There are 11 crystals of two elements to choose from. We want one with a band gap of 2.05 eV, give or take 0.09 eV. Each candidate is calculated in turn with HSE06 in VASP. Earlier calculations give the mean nearest-neighbour distance of each candidate. The table lists them.

```
candidate    structure  mean nearest-neighbour distance (Å)
BeTe       zinc blende                               2.4371
GeSe2         P4_12_12                               2.3472
Si7Ge             R-3m                               2.4687
NaLi7            Im-3m                               3.0888
CdS               P3m1                               2.5500
CdTe          wurtzite                               2.8408
HgTe         rock salt                               3.0365
Au3Rh       Cu3Au type                               2.8581
HgTe         NiAs type                               3.0585
In3Ru         P4_2/mnm                               2.6639
PbS          rock salt                               2.9832
```

Earlier results for crystals of two elements show a pattern. Those with a larger mean nearest-neighbour distance mostly have a smaller band gap. This guides the choice of the next candidate. First up is HgTe (rock salt), with a band gap of 0.00 eV. To bring the value up, we need a smaller mean nearest-neighbour distance. Si7Ge has 2.4687 Å and gives 0.00 eV. That is too low. So the next crystal should have a smaller mean nearest-neighbour distance. We pick GeSe2, with 2.3472 Å. It gives 2.05 eV. This is the crystal the search was looking for.